**Searching crystals of four elements for a set bulk modulus**

Of 10 crystals of four elements, we looked for one with a bulk modulus of 194.03 GPa to within 5.00 GPa, calculating the bulk modulus with SevenNet-0 in SevenNet for one candidate at a time. Earlier calculations had given the volume per atom for every candidate, as listed below.

```
candidate     structure  volume per atom (Å³)
LuMn2AlAs          I4mm                  16.2
ZrHfRe2Si2           Pm                  16.1
ErMn2AlAs          I4mm                  16.5
Ca2MgSbN         P4/mmm                  21.0
GaInSbAs     I2_12_12_1                  29.8
HfTiCrN3           Imm2                  10.2
Al3GaB2As6         P31m                  20.0
ZnCd2Co6Si3        Cmmm                  12.5
ZrHf2CN             R3m                  15.0
PtRuRe2Si2       Pmn2_1                  14.1
```

The choice was guided by earlier results for crystals of four elements: a larger volume per atom mostly went with a lower bulk modulus.

We started with PtRuRe2Si2, which gave 123.78 GPa.

Since the result was too low, we chose HfTiCrN3, with a smaller volume per atom of 10.2 Å³. It gave 261.31 GPa.

From a straight line through the two latest results, the target lay near a volume per atom of 12.1 Å³. We took ZnCd2Co6Si3, at 12.5 Å³, and obtained 193.48 GPa.

This was the crystal the search had been looking for, found after three runs.